The task is to find the biaxial strain in the (001) plane at which the electronic permittivity of C (diamond) reaches 5.727, within 0.008. r2SCAN+D3(BJ)-ATM calculations in the unnamed code provide the answer. The setup permits calculations at -1.5, 0, +1.5 and +3 % and at no other settings.

Starting at 0 %, the result is 5.772.

That lies above the target. One run cannot show which way to move, so the next run goes to -1.5 % and gives 5.731.

This lies within the tolerance around the target of 5.727, so the search stops after two runs.